### Finding the strain along [010] under uniaxial stress that gives HfTa4C5 (C2/m) the wanted density

At which strain along [010] under uniaxial stress does the density of HfTa4C5 (C2/m) reach 14.30 g/cm³, within 0.01 g/cm³? I answer this question with PBEsol calculations in VASP. The settings at which I am able to carry out runs are -2.4, -1.6, -0.8 and 0 %.

A run at -2.4 % comes first, and it yields 14.48 g/cm³.

My result is too high at this point. Since stretching a crystal usually lowers its density, the next setting should be -0.8 %. It gives 14.36 g/cm³.

The linear estimate from the last two runs puts the target at about 0.00 %. The nearest setting I can use is 0 %, and there I get 14.30 g/cm³.

That is close enough to the target of 14.30 g/cm³, and I stop after three runs.

To close, I list the runs described above in the table below, kept in the order in which I ran them.

| strain (%) | density (g/cm³) |
|---|---|
| -2.4 | 14.48 |
| -0.8 | 14.36 |
| 0 | 14.30 |